Tuning the volume per atom of Cu2ZnSnS4 (Ama2) by strain along [100] under uniaxial stress

For Cu2ZnSnS4 (Ama2), the strain along [100] under uniaxial stress is varied until the volume per atom is 19.59 Å³ within 0.01 Å³. All runs use PBEsol in VASP. The available settings are limited to 0, +0.8, +1.6 and +2.4 %.

At +1.6 % the result is 19.63 Å³. So far the result is too high, and because stretching a crystal usually gives it more volume, the search moves to 0 %: 19.54 Å³. Taking the last two runs as a straight line, the target falls at about +0.89 %. The closest setting available, +0.8 %, yields 19.59 Å³. The result is within the tolerance, and the search stops.

The table below gives every run in order of execution.

```
strain (%)  volume per atom (Å³)
1.6                        19.63
0                          19.54
0.8                        19.59
```